To find the pressure that gives ScGe2SbTe5 (P3m1) a lattice parameter c of 16.8153 Å (within 0.0300 Å), we ran a series of rev-vdW-DF2 calculations in Quantum ESPRESSO. Keep in mind that the calculations are available at 0, 2, 4 and 6 GPa and at no other settings.

We start at 0 GPa. This gives 17.0436 Å. The current value is too high, and pressure usually shortens the lattice parameters. This points to 2 GPa as the next setting. The run gives 16.7956 Å. That result is close enough to the target, and the search ends.